### Screening crystals of the CdI2 type for a specified density

This section searches 11 crystals of the CdI2 type for a density of 2.33 g/cm³, with a tolerance of 0.30 g/cm³. We compute the density of one candidate after another with r2SCAN in GPAW. Each candidate comes with a known mean atomic mass, listed here.

\begin{tabular}{lr}
\hline
candidate & mean atomic mass (u) \\
\hline
Al2Pb & 87.1 \\
CoNi2 & 58.8 \\
Al2Co & 37.6 \\
Co2Ni & 58.9 \\
CaSi2 & 32.1 \\
NiRu2 & 86.9 \\
Nb2C & 65.9 \\
GaSi2 & 42.0 \\
BaSi2 & 64.5 \\
W2C & 126.6 \\
GaIn2 & 99.8 \\
\hline
\end{tabular}

For crystals of the CdI2 type, previous results indicate that mean atomic mass and density mostly rise together, so that a higher mean atomic mass points to a higher density. This serves as a guide in the search.

The first candidate is GaIn2, and its density comes out as 7.01 g/cm³.

Since the result exceeds the target, the next candidate has a lower mean atomic mass. We take Nb2C (65.9 u) and find 7.78 g/cm³.

The rule of thumb fails for Nb2C, whose result lies further from the target. The mean atomic mass therefore does not determine everything, and we carry on. Since the result exceeds the target, the next candidate has a lower mean atomic mass. We take CaSi2 (32.1 u) and find 2.47 g/cm³.

With this crystal the search reaches its goal. It takes three runs in all.